**Search over biaxial strain in the (100) plane for the target volume per atom of GaCo2CuO4 (C2/m)**

At which biaxial strain in the (100) plane does the volume per atom of GaCo2CuO4 (C2/m) reach 10.419 Å³, within 0.020 Å³? We answer this with PET-MAD-S 1.6 calculations in UPET. For this question, the workflow performs runs at 0, +0.8, +1.6 and +2.4 % and at no intermediate setting.

At 0 %, the first calculation yields 10.035 Å³. Because stretching a crystal usually gives it more volume, a result that is too low points to +1.6 % as the next setting. That run gives 10.300 Å³. A linear estimate from the last two runs puts the target near +2.32 %. We run at +2.4 %, the closest available setting, and obtain 10.429 Å³. This lies within the tolerance of the target, so the search ends here.